This report tracks a search for the pressure that brings the volume per atom of BN (R3m) to 8.949 Å³ within 0.100 Å³, using GFN1-xTB in tblite. At present, runs can be done only at 0, 1.5, 3 and 4.5 GPa.

We start at 0 GPa and obtain 9.242 Å³. So far the result is too high, and pressure lowers the volume per atom. The search therefore moves to 3 GPa, giving 8.129 Å³. The target is bracketed by 0 GPa and 3 GPa. At 1.5 GPa, between them, the result is 8.496 Å³. Neither 0 GPa nor 1.5 GPa, adjacent among the available settings, comes within tolerance of the target, although 8.949 Å³ lies between their results. The nearer one is 0 GPa (9.242 Å³). Interpolating linearly, the target would be reached at about 0.6 GPa.